For HfRuPb2O6 (I4/m), the question is which biaxial strain in the (110) plane brings the in-plane stress to −3.34 GPa, within 0.60 GPa. Runs with CHGNet 0.3.0 in the chgnet package settle it. We are restricted to the settings -2.4, -1.2, +1.2 and +2.4 %, since these are the only ones for which calculations can be run.

The search starts at −2.4 %, where the calculation gives −6.76 GPa. The value so far is too low. Since more stretching needs more tensile stress, the next setting lies on the side that corrects this, and it is −1.2 %. It gives −2.96 GPa. The target of −3.34 GPa is thus met within the tolerance, and the search ends.